### Screening sheets that contain sulfur for a target electron affinity

The aim is to find, among 10 sheets that contain sulfur, a crystal whose electron affinity is within 0.03 eV of 4.94 eV. Each candidate is calculated in turn with PBEsol in Quantum ESPRESSO 7.5.

The band gap of each candidate, known from earlier calculations, is listed below.

| candidate | band gap (eV) |
|---|---|
| TaReS4 | 1.37 |
| Pb3SO6 | 2.67 |
| WMoS2O2 | 1.30 |
| Pt2SnTe2Se2S2 | 1.27 |
| VReS4 | 1.33 |
| ZrHfS6 | 0.96 |
| HgSbS3 | 1.23 |
| Hf4PtSnS12 | 1.33 |
| Nb2MoS6 | 0.00 |
| NbReS4 | 1.41 |

Earlier results for sheets that contain sulfur show that those with a larger band gap mostly have a smaller electron affinity, which guides the choice.

The search begins with Pb3SO6, with an electron affinity of 3.31 eV. A smaller band gap should raise the result, so HgSbS3 (1.23 eV) is calculated next, giving 4.95 eV. It is thus the crystal sought, identified after two runs.